## Density of Si7Ge (R3m) as a function of strain along [0001] under uniaxial stress

For Si7Ge (R3m), we look for the strain along [0001] under uniaxial stress that brings the density to 2.64 g/cm³, to within 0.01 g/cm³, using PET-OMat-S calculations in UPET. The available settings are limited to -3, -1.5, 0, +1.5 and +3 %.

Run one is at 0 % and comes out at 2.69 g/cm³. The current value is too high. It is known that stretching a crystal usually lowers its density, so +1.5 % is the sensible next setting. It gives 2.66 g/cm³.

Drawing a straight line through the last two results puts the target near +2.5 %. We run the nearest available setting, +3 %, and get 2.64 g/cm³. That is within tolerance of the target, so the search stops here after three runs.